**Finding the pressure that gives SnO2 (rutile) a set volume per atom**

For SnO2 (rutile), we search for the pressure that brings the volume per atom to 12.42 Å³. A result within 0.06 Å³ counts as a match. The method is PBE, and the program is the unnamed code. Only the following settings are possible for the runs: 0, 2.1, 15 and 22.5 GPa.

At 0 GPa, the first run gives 12.57 Å³. The result was too high, so the setting had to change. From physics, pressure lowers the volume per atom. This points to 15 GPa, which gave 11.69 Å³. We draw a straight line through the last two results. It meets the target at about 2.6 GPa. So we run at 2.1 GPa, the closest available setting, and get 12.43 Å³. This result is within the tolerance. The search took three runs in total.